**Search among films that contain zirconium for a given ionisation energy**

I want to find which of the 11 films that contain zirconium reaches an ionisation energy of 7.44 eV, within 0.09 eV. To answer this I calculate one candidate at a time with LDA in GPAW 26.7.0. Before these calculations, all structures had been relaxed with PBEsol.

The table below lists the band gap of each candidate from earlier calculations.

| candidate | crystal structure | film | band gap (eV) |
|---|---|---|---|
| ZrSiSeO3(110) | – | 9 Å, Se at the surface | 1.2 |
| Zr3S2O4(001) | – | 8 Å, S at the surface | 1.4 |
| Zr3Se2O4(001) | – | 8 Å, Se at the surface | 0.7 |
| ZrO2(001) | P2_1/c | 5.2 Å | 3.7 |
| ZrHfO4(010) | – | 10 Å, O at the surface | 3.3 |
| Zr2Hf3O10(100) | – | 9 Å, Zr at the surface | 2.9 |
| ZrTiO4(100) | Pmma | 7.8 Å | 2.4 |
| ZrTiPb2O6(010) | Amm2 | 4.0 Å | 1.1 |
| ZrHfSO3(010) | – | 10 Å, S at the surface | 2.3 |
| Ca2ZrGeB2P2(100) | – | 8 Å, Zr at the surface | 0.3 |
| Zr3Hf2O10(001) | – | 8 Å, Hf at the surface | 3.1 |

For films that contain zirconium, earlier results link a larger band gap to a higher ionisation energy in most cases. That guided which candidate I took.

1. The first candidate is Zr3Se2O4(001), with an ionisation energy of 6.05 eV.
2. The value lies below the target, which points to a larger band gap. The next candidate is ZrTiO4(100), with 2.4 eV, and it yields 7.01 eV.
3. A linear estimate from the last two results points to a band gap near 3.2 eV. The closest remaining crystal is ZrHfO4(010), at 3.3 eV, which gives 7.40 eV.

This is the crystal I was looking for, so the search ends here.